### Finding the biaxial strain in the (0001) plane that gives BaSr2Ti3O9 (P-3m1) a chosen density

In this example we want to find the biaxial strain in the (0001) plane at which the density of BaSr2Ti3O9 (P-3m1) comes to 5.238 g/cm³, within 0.009 g/cm³. We answer this with calculations using r2SCAN in VASP 6.6.1. Only 0, +0.8, +1.6 and +2.4 % are available as settings for the runs, and any answer must be chosen from among them.

A first run at 0 % gives us 5.421 g/cm³. Since the result so far is too high and since stretching a crystal usually lowers its density, the sensible next step is +0.8 %. Running it gives 5.361 g/cm³. The last two runs define a straight line that crosses the target at around +2.44 %. At +2.4 %, the closest setting to that, the result is 5.239 g/cm³. We have found the setting we were looking for: +2.4 % gives 5.239 g/cm³, which meets the target of 5.238 g/cm³ after three runs.